Which of 12 crystals of space group P4/mmm that contain bromine has a band gap of 1.19 eV, within 0.10 eV? The band gap is calculated with PBE in GPAW, one candidate at a time. The table below collects the formation energy for every candidate, as found in earlier calculations.

```
candidate,formation energy (eV/atom)
Cs2IBr,-1.743
Sc2PBr3,-1.347
CsBaBr2Cl,-2.174
Cs2PdBr4,-1.320
CsPbBrCl2,-1.509
In2BrCl,-0.747
VBrO2,-1.558
K2PdBr4,-1.270
K2IBr,-1.646
Cs2CdPbBr6,-1.371
Rb2IBr,-1.680
TaBrO2,-2.103
```

Among crystals of space group P4/mmm that contain bromine, a higher formation energy has mostly gone with a smaller band gap in earlier results. The search uses this to pick candidates. The first candidate is Cs2PdBr4, with a band gap of 1.40 eV. Above the target. Next is K2PdBr4, with a formation energy of -1.270 eV/atom, which is higher. The calculation gives 1.18 eV. This crystal is the one that was looked for, so the search stops here.